Control of the minimum direct gap of Mg4Zn3O7 (Cm) by the strain along [001] under uniaxial stress

For Mg4Zn3O7 (Cm), we search for the strain along [001] under uniaxial stress that gives a minimum direct gap of 2.523 eV, within 0.020 eV, using LDA as implemented in SIESTA 5.4.2. Before these calculations, the crystal structures are relaxed with PBEsol. We compute this quantity only at -3, -1.5, 0, +1.5 and +3 %.

The search begins at 0 %, which yields 2.703 eV. This is too high, and a single run does not show which way to go, so we add a second run at -3 %, which gives 2.840 eV. A straight line through the last two runs reaches the target at about +3.9 %. The nearest available setting, +3 %, gives 2.526 eV. This result lies within the tolerance, and the search ends.